The transverse speed of sound of ZrB2 (P6/mmm) is to be brought to 6.019 km/s, within 0.060 km/s, by a suitable choice of share of Zr replaced by V. The calculations use PET-OMAD-S in UPET 0.3.1. Runs are possible at 0, 33.3, 66.7 and 100 %, and not at any setting in between.

A first run is made at 100 %. It gives 6.683 km/s. The first run used a setting at one end of the available range, and its result was too high. Only settings on one side of it remain, so the next run uses 66.7 %, which gives 6.185 km/s. The result approached the target but fell short, so the search continues at 33.3 %, which gives 5.902 km/s. Neither of the adjacent settings 33.3 % and 66.7 % gives a result within the tolerance, although the target of 6.019 km/s lies between them. The nearer one is 33.3 %, with 5.902 km/s. If the result varied linearly between them, the target would be reached at about 47 %.

Below, the same runs are summarized in a single table, ordered as they were carried out.

```
share replaced (%),transverse speed of sound (km/s)
100,6.683
66.7,6.185
33.3,5.902
```